Using CP2K 2026.2 with LDA, we calculate the density of 13 crystals of 5 elements one at a time, until one reaches 6.0 g/cm³ within 0.1 g/cm³.

The table below lists the mean atomic mass of each candidate, which is already known.

| candidate | structure | mean atomic mass (u) |
|---|---|---|
| GeSnSb4Te5S3 | Cm | 100.9 |
| Y2AlGa3In2N8 | Pm | 47.2 |
| Co3Ni3Sn4TeS3 | Cm | 75.1 |
| YAl2Ga2InAs6 | Cm | 70.6 |
| AlGaIn2Te2Se2 | Pm | 92.4 |
| MgZnCdHg3Te6 | P1 | 130.8 |
| GeSnSb2Te3Se2 | Cm | 108.4 |
| MgAlGa3CdS8 | R3m | 45.0 |
| AlGa2InSb3P | P1 | 84.7 |
| AlGaCuAgTe4 | I-4 | 97.3 |
| Mg2CdHg2Te3S2 | Cm | 100.9 |
| Sc2SbAsTe2Se4 | Pm | 85.8 |
| KCdHCO3 | P-6m2 | 30.4 |

Earlier results for crystals of 5 elements show that those with a higher mean atomic mass mostly have a higher density. This guides the choice of candidates.

1. We start with KCdHCO3, which gives 4.0 g/cm³.
2. Too low. Moving to a higher mean atomic mass, we try AlGa2InSb3P (84.7 u) and get 5.2 g/cm³.
3. The linear estimate from the last two results is a mean atomic mass of about 120.9 u. MgZnCdHg3Te6, with 130.8 u, is nearest among those left and gives 6.7 g/cm³.
4. A linear estimate based on the last two results gives a mean atomic mass of about 109.3 u. Of the remaining crystals, GeSnSb2Te3Se2 is closest at 108.4 u, and its result is 6.2 g/cm³.
5. Above target, so we choose a lower mean atomic mass. GeSnSb4Te5S3 (100.9 u) gives 6.0 g/cm³.

This crystal is the one sought, so the search ends after five runs.